For LaVO3 (Pnma), the biaxial strain in the (001) plane is sought at which the strain normal to the plane equals -0.5 % within a tolerance of 0.1 %. The calculations are done with PBE in VASP 6.6.1. Only the settings -1, -0.5, +0.5 and +1 % are available for the runs.

Starting at -0.5 %, the calculation gives 0.5 %.

The current value is too high. It is known that a crystal that is stretched in a plane usually gets thinner across it, so the search continues with +1 %, which yields -1.0 %.

A linear estimate from the last two results places the target at about +0.50 %. The closest setting available, +0.5 %, gives -0.5 %.

This lies within the tolerance of the target value, and no further runs are needed.